Which of 9 crystals that contain hafnium has a formation energy of −3.6285 eV/atom, within 0.1000 eV/atom? Candidates are calculated one at a time with BEEF-vdW in VASP.

The following table gives the mean nearest-neighbour distance of every candidate. These values come from earlier calculations.

\begin{tabular}{lr}
\hline
candidate & mean nearest-neighbour distance (Å) \\
\hline
Hf2O (CdI2 type) & 2.3231 \\
ZrHf3O8 (P1) & 2.0820 \\
HfMoSi (P-62m) & 2.6307 \\
HfNb3N4 (I4/mmm) & 2.2247 \\
Zr3HfO8 (P1) & 2.0899 \\
HfTi3N4 (I4/mmm) & 2.1591 \\
HfTi3CN3 (Pm-3m) & 2.1801 \\
HfO2 (P2\_1/c) & 2.0786 \\
HfPtSi (Pnma) & 2.5685 \\
\hline
\end{tabular}

Earlier results for crystals that contain hafnium show that those with a larger mean nearest-neighbour distance mostly have a higher formation energy. This was used to guide the choice. HfMoSi is calculated first. Its formation energy is −0.6290 eV/atom. The result is too high, so a crystal with a smaller mean nearest-neighbour distance is chosen next: Zr3HfO8, with 2.0899 Å. It gives −3.5143 eV/atom. Too high a value calls for a smaller mean nearest-neighbour distance. The next candidate, HfO2 with 2.0786 Å, gives −3.5929 eV/atom. This is the crystal being searched for, and the search ends after three runs.